**Determination of the pressure that yields a prescribed lattice parameter a in H15C14SO (P-1)**

A sequence of runs with r2SCAN+D3(BJ) in the unnamed code is carried out to identify the pressure at which the lattice parameter a of H15C14SO (P-1) equals 4.7595 Å within 0.0200 Å. The settings considered here are restricted to 0, 1, 2 and 4 GPa.

The first run, at 0 GPa, yields 4.9838 Å. It is known that pressure usually shortens the lattice parameters. With the current value too high, the calculation was therefore repeated at 1 GPa, which yielded 4.8161 Å. The change was in the correct direction but insufficient. A run further on, at 2 GPa, yields 4.7091 Å. No setting was found that meets the target. The results for 1 GPa and 2 GPa, which are adjacent, enclose 4.7595 Å, yet both lie outside the tolerance. The nearest value, 4.7091 Å, is obtained with 2 GPa, and a straight line between the two results reaches the target at roughly 1.5 GPa.